# Adjusting biaxial strain in the (0001) plane to obtain a given volume per atom for AlGa3O6 (R3)

Calculations with CHGNet 0.3.0, run in the chgnet package, are used to locate the biaxial strain in the (0001) plane at which the volume per atom of AlGa3O6 (R3) comes to 9.92 Å³, with a tolerance of 0.02 Å³. Calculations are available at 0, +1, +2 and +3 % and at no other settings.

A first calculation is made at +1 % and returns 9.80 Å³. It is known that stretching a crystal usually gives it more volume. Given a value that is too low, the search turns to +3 %, where the result is 10.04 Å³. A linear estimate from the last two results puts the target near +2.0 %. The closest setting that can be used is +2 %, where the result is 9.91 Å³. The run at +2 % gives 9.91 Å³, which meets the target. In all, three runs were needed.